# Finding the strain along [001] under uniaxial stress at which NiPt (P2) reaches a target transverse strain

Calculations with MEAM in LAMMPS are used to find the strain along [001] under uniaxial stress at which the transverse strain of NiPt (P2) equals 0.6 % to within 0.1 %. Only the settings -1.6, -0.8, +0.8 and +1.6 % were available for the runs.

With +1.6 % as the first setting, the result is -0.5 %. It is known that a crystal that is stretched in one direction usually shrinks across it. With the present value too low, the next run therefore uses -0.8 %, which yields 0.3 %. Drawing a straight line through the last two results puts the target at about -1.70 %, so the next run is at -1.6 %, the nearest setting available. It gives 0.6 %. The tolerance is satisfied at this point, which concludes the search.